BaZrO3 (cubic perovskite): the biaxial strain in the (001) plane required for a given mean nearest-neighbour distance

It was to be found at which biaxial strain in the (001) plane the mean nearest-neighbour distance of BaZrO3 (cubic perovskite) comes to 2.309 Å, within 0.001 Å. For this, calculations were run with PBE in CP2K. No runs can be made at settings other than 0, +1.5, +3 and +4.5 %.

A first run was made at 0 % and gave 2.300 Å. So far the value is too low. The next setting, +3 %, was picked on the side indicated by the fact that stretching a crystal usually moves its atoms apart, and it gave 2.318 Å. From a straight line through the last two runs, the target is expected at about +1.5 %. The closest available setting is +1.5 %, and it gave 2.309 Å. With this result the target of 2.309 Å is reached within the tolerance, and the search was ended after three runs.

Below, each of the runs is listed in the order in which it was done.

| strain (%) | mean nearest-neighbour distance (Å) |
|---|---|
| 0 | 2.300 |
| 3 | 2.318 |
| 1.5 | 2.309 |